### A target effective electron mass among crystals of four elements

The aim is to find, among 12 crystals of four elements, one with an effective electron mass of 1.6 mₑ, to within 0.1 mₑ. The effective electron mass is calculated with WC in SIESTA, one candidate at a time.

The table sets out the band gap of every candidate, as known from earlier calculations.

```
candidate	band gap (eV)
CsRbSCl6 (P4_2/mmc)	2.06
YAl2InN4 (P2/m)	1.24
Li2TaNbO6 (C2)	3.64
BaSrTi2O6 (Cm)	1.97
Y2AlInN4 (P3m1)	1.13
PbSbS2Br (C2/m)	1.07
MgZn2Si3N6 (P31m)	0.99
MgZnCdS3 (P3m1)	1.79
YSc2InN4 (P2/m)	0.70
Ba2TiSnO6 (Fm-3m)	2.66
SrHfO2F2 (R3m)	4.61
AlGaAu2S4 (I-4)	0.49
```

The choice is guided by earlier results for crystals of four elements: where the band gap is larger, the effective electron mass is mostly larger too.

A first calculation, for AlGaAu2S4, gives 0.1 mₑ. The last result is too low, so a crystal with a larger band gap comes next: SrHfO2F2, at 4.61 eV. It gives 1.8 mₑ. Drawing a straight line through the last two points gives a band gap of roughly 4.13 eV. Nearest among the rest is Li2TaNbO6 (3.64 eV), yielding 1.7 mₑ. The search ends with this crystal, which meets the target after three runs.